The task is to find, among 8 crystals that contain zinc, one with a volume per atom of 17.99 Å³ ± 0.30 Å³. Candidates are calculated one by one with SevenNet-0 in SevenNet.

The mean atomic mass of each candidate is already known:

| candidate | mean atomic mass (u) |
|---|---|
| KMgZn3AsO3 (Amm2) | 42.50 |
| ZnNi4O5 (Immm) | 38.01 |
| MgZnTe2 (P3m1) | 86.22 |
| ZnS (wurtzite) | 48.72 |
| Zn11Cd (Pmm2) | 69.30 |
| Sc3Zn2AlO8 (R-3m) | 30.04 |
| LiLaZn4Ge4 (P4mm) | 69.79 |
| CaZn3F8 (Pm-3m) | 32.35 |

For crystals that contain zinc, earlier results link mean atomic mass and volume per atom. A higher mean atomic mass usually comes with a larger volume per atom. The next candidate is chosen on this basis. The search starts with ZnS, whose volume per atom is 20.27 Å³. The value is too high. So the next pick is KMgZn3AsO3, whose mean atomic mass is lower, at 42.50 u. It gives 17.96 Å³. This crystal matches the target. The search ends after two runs.